Which strain along [001] under uniaxial stress gives ScNbO4 (P2/c) a mean nearest-neighbour distance of 1.9410 Å? The tolerance is 0.0005 Å. Runs with PBEsol in SIESTA settle this. Runs are available only at the following settings: -2, -1, 0, +1 and +2 %.

The search starts at 0 %. The value there is 1.9461 Å. The value so far is too high. It is known that stretching a crystal usually moves its atoms apart. The next setting is chosen on the side this points to. That setting is -1 %. It gives 1.9434 Å.

Drawing a straight line through the last two results gives about -1.9 %. The closest setting available is -2 %. It yields 1.9408 Å. This is close enough to the target. No further runs are needed.